### Finding the share of Ge replaced by Si at which NdMn6Ge6 (P6/mmm) has the desired maximum zone-centre vibration frequency

The aim is to find the share of Ge replaced by Si at which the maximum zone-centre vibration frequency of NdMn6Ge6 (P6/mmm) comes to 374.6 cm⁻¹, within 8.0 cm⁻¹. Calculations with MACE-MPA-0 in MACE are used for this. The available settings are limited to 16.7, 50, 83.3 and 100 %, and no runs can be made at other values.

The initial run at 100 % gives a value of 457.9 cm⁻¹.

The first value, obtained at the extreme setting, exceeds the target. Only one side is left open, and the next run, with 50 %, gives 378.4 cm⁻¹.

Since this is within the tolerance, the search is closed, having taken two runs in total.